## Adjustment of strain along [001] under uniaxial stress to set the mean nearest-neighbour distance of Nb3WC2 (Cm)

At which strain along [001] under uniaxial stress does the mean nearest-neighbour distance of Nb3WC2 (Cm) come to 2.1625 Å, within 0.0004 Å? Runs with r2SCAN in VASP 6.6.1 were made to find out. Runs were possible only at the following settings: -1, -0.5, 0, +0.5 and +1 %.

The run at 0 % came first and gave 2.1606 Å.

Because stretching a crystal usually moves its atoms apart and the value so far was too low, the setting +0.5 % was tried next. It gave 2.1627 Å.

This was close enough to 2.1625 Å, and the search was closed after two runs.